## Search for the thickness of a hydrogen-capped film with (001) faces at which Ge (diamond) reaches a given ionisation energy

At which thickness of a hydrogen-capped film with (001) faces does the ionisation energy of Ge (diamond) reach 4.59 eV, within 0.05 eV? Calculations with PBE in Quantum ESPRESSO answer this. The available settings are 4.3, 8.6, 13 and 17.3 Å. Runs at other settings are not possible.

Run 1 at 4.3 Å: 5.46 eV.

The first run used an end of the available range and gave a value above the target. Only settings on one side remain, so 8.6 Å is run next. It gives 4.84 eV.

The last step went the right way but not far enough, so the next run is at 17.3 Å, further on. It gives 4.50 eV.

The target is bracketed by 8.6 Å and 17.3 Å. A run at 13 Å, in between, gives 4.62 eV.

With this result inside the tolerance, the search for 4.59 eV is complete.